Here the search runs over 10 crystals with the half-Heusler structure that contain antimony: the aim is a maximum atomic spin moment of 0.9 μB, within 0.2 μB, and each candidate is calculated on its own with PBEsol in VASP.

Previous calculations supply the mean nearest-neighbour distance of all the candidates, gathered in the table below.

| candidate | mean nearest-neighbour distance (Å) |
|---|---|
| TiFeSb | 2.543 |
| TmNiSb | 2.711 |
| HoNiSb | 2.715 |
| ErNiSb | 2.709 |
| HoPtSb | 2.830 |
| PtReSb | 2.666 |
| CrNiSb | 2.511 |
| GdNiSb | 2.732 |
| GdPtSb | 2.844 |
| FeNiSb | 2.495 |

Looking at earlier results for crystals with the half-Heusler structure that contain antimony, a larger mean nearest-neighbour distance generally comes with a larger maximum atomic spin moment. This trend, limited to crystals with the half-Heusler structure that contain antimony, shapes the search. For HoPtSb, the first crystal calculated, the maximum atomic spin moment is 3.6 μB. Since the value is above the target, a crystal with a smaller mean nearest-neighbour distance comes next. PtReSb, whose mean nearest-neighbour distance is 2.666 Å, yields 1.1 μB. With that result, the search has found its crystal, after two runs.